### Search over thickness of a film with (11-20) faces for a target ionisation energy in AlGa2SbAs2 (P3m1)

Calculations with LDA in GPAW 26.7.0 serve to locate the thickness of a film with (11-20) faces at which AlGa2SbAs2 (P3m1) reaches an ionisation energy of 5.07 eV, within 0.02 eV. All calculations start from structures previously relaxed with r2SCAN. Runs are possible at 4.1, 6.2, 8.2 and 10.3 Å only, so the answer has to be one of these settings.

Starting at 4.1 Å, the calculation gives 5.44 eV.
A value above the target came from the very first run, which used an extreme setting. Only the settings on the opposite side are left, and 6.2 Å is tried next, giving 5.24 eV.
Further along in the same direction, the run at 8.2 Å gives 5.12 eV.
The direction was right, the distance not. At 10.3 Å, further on, the result is 5.08 eV.
This is within the tolerance, and the search ends after four runs.